Which of 12 crystals that contain selenium has a band gap of 0.874 eV, within 0.040 eV? The band gap is calculated for one candidate at a time, with PBEsol in FLEUR. The crystal structures were relaxed beforehand with rVV10. Known mean atomic mass of each candidate:

| candidate | structure | mean atomic mass (u) |
|---|---|---|
| MoTeSe | P-6m2 | 100.8 |
| WSe2 | P6_3/mmc | 113.9 |
| ScGeSnSbSe5 | P3m1 | 83.7 |
| ScGe2SbSe5 | P3m1 | 78.5 |
| ZnPbTeSe | R3m | 119.8 |
| GeSnSe2 | Pmn2_1 | 87.3 |
| WMoSe4 | P-6m2 | 99.3 |
| Zr2SeS3 | P3m1 | 59.6 |
| Hf2SeS3 | P3m1 | 88.7 |
| MgPbTeSe | R3m | 109.5 |
| Mo2SeS3 | P3m1 | 61.2 |
| Pt2SeS3 | P3m1 | 94.2 |

Guide for this search: among crystals that contain selenium, those with a higher mean atomic mass mostly have a larger band gap. This comes from earlier results.

First: GeSnSe2. Result: 0.476 eV.

The value is too low, so the search moves to a higher mean atomic mass. WSe2 has 113.9 u, and its result is 0.955 eV.

Linear estimate from the last two results: mean atomic mass of about 109.4 u. Nearest remaining candidate: MgPbTeSe, 109.5 u. Result: 1.270 eV.

The result for MgPbTeSe moved away from the target, against the rule of thumb. The mean atomic mass is not all that counts. The search goes on. Since the result exceeds the target, the search turns to Hf2SeS3, whose mean atomic mass is lower, at 88.7 u. Its result is 0.576 eV.

Drawing a straight line through the last two results gives a mean atomic mass of about 97.6 u. WMoSe4, at 99.3 u, is the nearest candidate left. Its result is 0.860 eV.

This crystal fits. The search is complete after five runs.